Calculations with PBE+D3(BJ) in the unnamed plane-wave code are used to find the biaxial strain in the plane normal to [001] at which HfS2 (CdI2 type) has a volume per atom of 21.56 Å³, to within 0.03 Å³. The choice is limited to -4.02, -0.18, 0 and +1.22 %, because runs were possible only at these settings.

A first run at +1.22 % results in 22.07 Å³.

Up to this point the value was too high. It is known that stretching a crystal usually gives it more volume, so the search moved to 0 % and obtained 21.65 Å³.

A linear estimate based on the last two runs points to about -0.26 %. We therefore run at -0.18 %, the closest available setting, and obtain 21.58 Å³.

This meets the target within the tolerance, which ended the search.